### Searching among crystals of space group Amm2 for a chosen mean nearest-neighbour distance

Among 14 crystals of space group Amm2, I looked for one with a mean nearest-neighbour distance of 2.074 Å within 0.040 Å, calculating the mean nearest-neighbour distance with PET-MAD-S 1.6 in UPET 0.3.1 for one candidate at a time. The following table lists the mean atomic mass, already known for every candidate.

| candidate | mean atomic mass (u) |
|---|---|
| Ta2NbPO10 | 46.1 |
| Na4CrSO8 | 21.7 |
| Ba2ScTaO6 | 59.7 |
| Ge4SnPb3 | 128.9 |
| Ba2AuPtAs2 | 136.1 |
| Hf3Nb5C5N3 | 68.9 |
| Y2Mg3Zn5 | 57.8 |
| TaVB2 | 63.4 |
| SrCdSn2 | 109.4 |
| Ti4Ta2WMoSi8 | 66.1 |
| TiNbAl4 | 41.5 |
| Al3GaSb4 | 79.7 |
| Sr4Bi2PN | 101.7 |
| Zn3CdTe2S2 | 78.5 |

I chose candidates using a trend seen in earlier results for crystals of space group Amm2: those with a higher mean atomic mass mostly also have a larger mean nearest-neighbour distance.

1. The search opened with Na4CrSO8, which yielded 1.772 Å.
2. This is too low, so I turned to a crystal with a higher mean atomic mass: Ta2NbPO10, whose mean atomic mass is 46.1 u. It gave 1.758 Å.
3. For Ta2NbPO10 the value moved away from the target rather than toward it. The mean atomic mass therefore does not account for everything, but I kept using it as a guide. With the result too low, I selected Hf3Nb5C5N3, which has a higher mean atomic mass of 68.9 u. It yielded 2.222 Å.
4. A straight line through the last two results puts the target at a mean atomic mass of about 61.6 u. Of the remaining candidates, TaVB2 comes closest, at 63.4 u, and it gave 2.076 Å.

This agrees with 2.074 Å within the tolerance, so no further candidates needed to be examined.